Target: a mean nearest-neighbour distance of 2.4391 Å for SiSnSe2S2 (single layer), within 0.0020 Å. Setting varied: biaxial strain in its plane. Each run is calculated with PBEsol in GPAW 26.7.0. The workflow accepts -1.2, 0, +1.2 and +2.4 % as settings and no others.

A first calculation at 0 % gives 2.4292 Å. The result is too low, and because stretching a crystal usually moves its atoms apart, the search moves to +1.2 %. This run gives 2.4396 Å. This value is close enough to the target, and the search stops here.